**Which of the crystals of space group P-43m has the wanted density?**

Which crystal has a density of 5.241 g/cm³, within 0.200 g/cm³? There are 12 crystals of space group P-43m to choose from. We calculate the density for one at a time, with PBEsol in ABINIT.

The mean atomic mass of each candidate is already known. It is listed below.

| candidate | mean atomic mass (u) |
|---|---|
| YScGaAu | 100.14 |
| HfTi3Ni4Sn4 | 85.98 |
| B4PN3 | 14.53 |
| InB3N4 | 25.41 |
| Zr3TiO8 | 37.46 |
| Zr4CoIr3Sb4 | 123.96 |
| B4P3N | 18.77 |
| Si5C3 | 22.06 |
| Na5Li3O4 | 16.65 |
| SiGe4Sn3 | 84.34 |
| In4Sb3As | 112.44 |
| Al3GaSb4 | 79.71 |

Earlier results for crystals of space group P-43m show that those with a higher mean atomic mass mostly have a higher density. We use this to choose the next candidate. The first candidate is Si5C3. Its density comes out as 2.939 g/cm³. The result lies below the target. So we turn to Al3GaSb4, which has a higher mean atomic mass of 79.71 u. Its value is 4.555 g/cm³. A straight line through the last two results puts the target at a mean atomic mass of about 104.18 u. Of the crystals left, YScGaAu comes nearest, with 100.14 u. It gives 8.105 g/cm³. A linear estimate from the last two results gives a mean atomic mass of about 83.66 u. Among the crystals left, SiGe4Sn3 is nearest, at 84.34 u. There we get 5.267 g/cm³. The search ends here, since this crystal is the one we looked for.